Finding the pressure at which CdZnS2 (P-4m2) reaches a target band gap

The goal is a band gap of 2.567 eV for CdZnS2 (P-4m2), within 0.005 eV, by adjusting the pressure. The runs below were done with HSE06@PBE in GPAW. The atomic positions and cell shapes were taken from a prior PBEsol relaxation. Only the following settings can be run: 0, 0.5, 1 and 2 GPa.

The first run, at 2 GPa, gives 2.609 eV. The first run used a setting at one end of the range, and its value came out too high. That leaves only the settings on one side, so the next run uses 0.5 GPa. It gives 2.541 eV. A linear estimate based on the last two runs suggests 1.07 GPa. The closest setting is 1 GPa, and the calculation there gives 2.564 eV. That is within tolerance of the target, so the search stops here.